## Setting the strain along [001] under uniaxial stress to get the target volume per atom for Ga4Sb3As (P-43m)

I wanted to find the strain along [001] under uniaxial stress at which Ga4Sb3As (P-43m) has a volume per atom of 27.35 Å³ (tolerance 0.02 Å³), so I ran GPAW with PBEsol at several settings. I can't choose the setting freely. The runs can be done at -2, -1, 0, +1 and +2 % and at no other values.

I started at 0 % and got 27.14 Å³.

The last result was too low, and since stretching a crystal usually gives it more volume, +2 % was the sensible next setting. That run gave 27.34 Å³. That falls within the tolerance, so I did not need further runs. It took two runs in all.